Using GPAW 26.7.0 with PBEsol, we look for the biaxial strain in the (110) plane at which the minimum optical phonon frequency of LiAlSi (half-Heusler) comes to 327.24 cm⁻¹, to within 1.00 cm⁻¹. Runs are possible only at -2, -1, 0, +1 and +2 %.

At 0 %, the first run gives 349.04 cm⁻¹.

One point cannot show which way lowers the value, so a second run is made at +1 %: 337.77 cm⁻¹.

Drawing a straight line through the last two points puts the target near +1.9 %, so +2 % comes next and gives 326.84 cm⁻¹.

Target reached: +2 % gives 326.84 cm⁻¹, close enough to 327.24 cm⁻¹, after three runs in all.